# Finding a target ionisation energy among films that contain germanium

Which of 13 films that contain germanium has an ionisation energy of 4.64 eV, within 0.10 eV? We calculate the ionisation energy with PBEsol in GPAW, one candidate at a time. Here is the mean nearest-neighbour distance for each candidate, taken from earlier calculations.

| candidate | crystal structure | film | mean nearest-neighbour distance (Å) |
|---|---|---|---|
| ZnGeN2(100) | Pna2_1 | 8.2 Å | 1.8449 |
| ZrSiGe2O8(100) | Cmmm | 9.3 Å | 1.8387 |
| MgTiAu2Ge2(11-20) | R3m | 6.4 Å | 2.5664 |
| SiGeO4(001) | P-42_1m | 16.7 Å | 1.8045 |
| ZrGeO4(010) | Cmmm | 13.4 Å | 1.9320 |
| Ge2TeS(11-20) | R3m | 10.0 Å | 2.5085 |
| GeO2(110) | rutile | 9.4 Å | 1.8596 |
| GeSnTeS(11-20) | R3m | 6.2 Å | 2.5650 |
| TiGe2O6(001) | C2 | 11.6 Å | 1.7603 |
| GeS2(110) | I-42d | 13.8 Å | 2.1948 |
| Al4GeO8(001) | C2/m | 22.7 Å | 1.8007 |
| GeS(11-20) | R3m | 15.0 Å | 2.4574 |
| CdGeP2(110) | I-42d | 6.1 Å | 2.3462 |

For films that contain germanium, a larger mean nearest-neighbour distance mostly means a lower ionisation energy. We use this to choose the next candidate. We calculate TiGe2O6(001) first. It gives 8.35 eV. Since the result is too high, we choose a crystal with a larger mean nearest-neighbour distance. This is MgTiAu2Ge2(11-20), at 2.5664 Å. Its result is 4.48 eV. A straight line through the last two results reaches the target at a mean nearest-neighbour distance near 2.5331 Å. The closest candidate still left is Ge2TeS(11-20) (2.5085 Å), which gives 4.70 eV. That matches the target. The search stops here.